Searching over the biaxial strain in the (100) plane for a wanted volume per atom of AlGa2InSb4 (Pmm2)

For AlGa2InSb4 (Pmm2), we want to find the biaxial strain in the (100) plane at which the volume per atom comes to 29.305 Å³, within 0.040 Å³. We answer this with calculations using PBEsol in VASP. To answer this, we work with a short list of settings: -2.25, -1.5, -0.75 and 0 %. No other settings can be used for the runs.

Our first calculation is at 0 %, and the result is 30.185 Å³. At this point the result is too high. Here a basic fact helps us: stretching a crystal usually gives it more volume. Following it, we choose −1.5 % for the next run and obtain 29.590 Å³.

A straight line through the last two runs reaches the target at about −2.22 %. The nearest setting available is −2.25 %, and it gives 29.306 Å³. This is close enough to the target of 29.305 Å³, so the search ends after three runs.